## Target volume per atom of MoSnSe4 (P-6m2): search over biaxial strain in the (0001) plane

Calculations with rev-vdW-DF2 in VASP were used to determine the biaxial strain in the (0001) plane at which the volume per atom of MoSnSe4 (P-6m2) reaches 23.337 Å³, within 0.020 Å³. No settings other than 0, +0.75, +1.5 and +2.25 % were considered in the calculations.

The value obtained in the first run, at 0 %, is 22.964 Å³. The next run used +1.5 %, which gave 23.194 Å³. This setting was chosen on the side indicated by physics, since stretching a crystal usually gives it more volume and the preceding value was too low. A linear estimate through the last two results gives about +2.43 %. The closest available setting, +2.25 %, is used next and yields 23.349 Å³. This value lies within the tolerance, so the search was concluded after three runs.